For ZrAl3 (I4/mmm), the share of Al replaced by Zn is varied until the lattice parameter a comes within 0.0008 Å of 4.0184 Å. All runs use PET-OMat-S in UPET 0.3.1. Calculations can be run at 0, 3.33, 8.33 and 16.67 % and at no other settings.

First run: 4.0162 Å at 0 %. The first run sat at the edge of the available settings. It came out too low. Settings on only one side are left to try. The run with 8.33 % gives 4.0188 Å.

This lies close enough to the target of 4.0184 Å. The search stops after two runs. The setting for exactly 4.0184 Å is about 7.05 %, by interpolation between runs.